## Searching among films with (100) faces for a chosen electron affinity

This search runs through 9 films with (100) faces, one calculation at a time, until one has an electron affinity of 4.942 eV, within 0.090 eV. All calculations use PBE in SIESTA 5.4.2. Before these calculations, each structure was relaxed with another method, PBEsol. Here is the band gap for each candidate, as found in earlier calculations.

```
candidate         crystal structure    film  band gap (eV)
La4H3N3(100)                   P2/m   6.0 Å          1.625
LiBeAs(100)                  P4/nmm  11.2 Å          1.225
GaInS2(100)                  Pmn2_1   3.8 Å          1.182
Al2Ga3As2P3(100)               Imm2   5.9 Å          0.281
ZrO2(100)                  P4_2/nmc   3.6 Å          3.506
Sc2InN3(100)                   C2/m  20.4 Å          0.818
Al3In2P5(100)                  Imm2   8.0 Å          1.517
Sr2LiReO6(100)                 I4/m  11.0 Å          0.662
Ga3SbAs2(100)                  Imm2   8.3 Å          0.941
```

The choice of candidates is guided by what earlier results show for films with (100) faces: a larger band gap usually comes with a smaller electron affinity. The calculation for Sc2InN3(100), the first candidate, gives 3.124 eV. Since the value falls short, the search moves to Al2Ga3As2P3(100), whose band gap of 0.281 eV is smaller. It gives 4.885 eV. This is close enough to the target of 4.942 eV, so this crystal is the one the search was looking for, found after two runs.